The target was a basal-plane phonon-limited resistivity at 300 K of 20.05 μΩ cm, within 1.00 μΩ cm. The candidates were 13 crystals of space group I4/mmm. I calculated one at a time, with PBEsol in the unnamed plane-wave code. Here is the Drude plasma energy of each candidate from earlier calculations.

| candidate | Drude plasma energy (eV) |
|---|---|
| TiGa3 | 4.67 |
| SrRh2P2 | 4.36 |
| ZrHf2C3 | 3.19 |
| AuPt2 | 6.35 |
| YOs2Si2 | 4.98 |
| Zr3CN2 | 6.51 |
| Cu3Pt | 6.42 |
| Ta3W2 | 7.36 |
| YAg2B2C | 4.96 |
| WGe2 | 3.38 |
| LuNi2B2C | 4.68 |
| AgAu3 | 8.24 |
| CaPd2Si2 | 5.28 |

The choice follows a trend seen for crystals of space group I4/mmm: where the Drude plasma energy is higher, the basal-plane phonon-limited resistivity at 300 K is mostly lower.

LuNi2B2C came first, with a result of 38.25 μΩ cm. The value was too high, so the next candidate needed a higher Drude plasma energy. Zr3CN2 has 6.51 eV. Its result was 11.62 μΩ cm. Drawing a straight line through the last two points gives a Drude plasma energy of roughly 5.93 eV. AuPt2, at 6.35 eV, is the nearest one left. It gave 9.97 μΩ cm. AuPt2 went the wrong way, despite the rule of thumb. Drude plasma energy clearly isn't the whole story. The search continued. To bring the value up, a candidate with a lower Drude plasma energy is needed. CaPd2Si2, whose Drude plasma energy is 5.28 eV, gives 20.73 μΩ cm. That matches 20.05 μΩ cm within the tolerance. This is the one. It took four runs.